Determination of the strain along [100] under uniaxial stress at which Si5GeSn2 (Cm) attains a target mean nearest-neighbour distance

It was to be determined at which strain along [100] under uniaxial stress the mean nearest-neighbour distance of Si5GeSn2 (Cm) comes to 2.457 Å within 0.001 Å. Calculations were performed with CP2K at the PBE level. Calculations can be performed only at the following settings: -2, -1, 0, +1 and +2 %.

The first run, at +2 %, gave 2.469 Å.
So far the result is too high. It is known that stretching a crystal usually moves its atoms apart. Accordingly, 0 % is chosen as the next setting, and 2.460 Å is obtained.
The last two results, joined by a straight line, place the target at about −0.7 %. At −1 %, the nearest setting available, 2.455 Å was obtained.
The search is ended without a suitable setting. For the neighbouring settings −1 % and 0 %, results on either side of 2.457 Å were obtained, and neither lies within the tolerance. The nearest result, 2.455 Å, was given by −1 %. Linear interpolation between the two places the target at about −0.6 %.